## Choosing the biaxial strain in the (0001) plane to tune the volume per atom of WMoSe2S2 (P3m1)

Using SevenNet 0.13.0 and SevenNet-l3i5+D3(BJ), we sought the biaxial strain in the (0001) plane at which the volume per atom of WMoSe2S2 (P3m1) comes to 18.786 Å³, with a tolerance of 0.070 Å³. We can run at -2.4, -1.2, 0, +1.2 and +2.4 % and at no other setting.

At +2.4 %, the starting value is 19.520 Å³.

Because stretching a crystal usually gives it more volume, a result that is too high points to +1.2 %. That run gives 19.170 Å³.

A straight line through the last two runs reaches the target near -0.1 %. The nearest available setting, 0 %, gives 18.804 Å³.

The result is within tolerance, which ends the search after three runs.